### Finding a crystal with a target formation energy among crystals of space group R-3m

We look for a formation energy of −0.2337 eV/atom, within 0.0500 eV/atom, among 10 crystals of space group R-3m, calculating one candidate at a time with PBE in VASP 6.6.1. Earlier calculations give the mean nearest-neighbour distance of each candidate:

```
candidate  mean nearest-neighbour distance (Å)
Sn5Se3S2                                  2.98
YbZnS2                                    2.65
ZrTaSi2                                   2.61
AlCuTe2                                   2.83
V2N                                       2.00
MgPb                                      3.19
SnBi                                      3.48
Ir3Sn2S2                                  2.48
PtPbF6                                    2.07
HfSn3Te8                                  2.94
```

Among crystals of space group R-3m, a larger mean nearest-neighbour distance mostly goes with a higher formation energy, according to earlier results. This helps us choose.

First comes YbZnS2: −1.3346 eV/atom.

The result is below the target, so we move to a larger mean nearest-neighbour distance. The crystal SnBi, at 3.48 Å, gives 0.1205 eV/atom.

A straight line through the last two results puts the target at a mean nearest-neighbour distance of about 3.28 Å. Of the crystals left, MgPb (3.19 Å) comes nearest, and it gives −0.0600 eV/atom.

The last two results give a linear estimate of about 2.91 Å for the mean nearest-neighbour distance. Of the remaining crystals, HfSn3Te8, at 2.94 Å, is nearest, and it gives −0.2449 eV/atom.

That is close enough to the target of −0.2337 eV/atom, so this crystal is the answer.